Target: a volume per atom of 24.09 Å³ for Mg2TeS (P3m1), within 0.20 Å³. The setting varied is share of Mg replaced by Zn, and each run uses vdW-DF-C09 in SIESTA 5.4.2. The choice of setting is confined to 0, 33.3, 66.7, 83.3 and 100 %.

Starting at 100 % gives 23.48 Å³.

The search began at one end of the range, where the value came out too low. Moving to the only side left, 83.3 % gives 24.11 Å³. That is close enough to 24.09 Å³, and the search finishes here.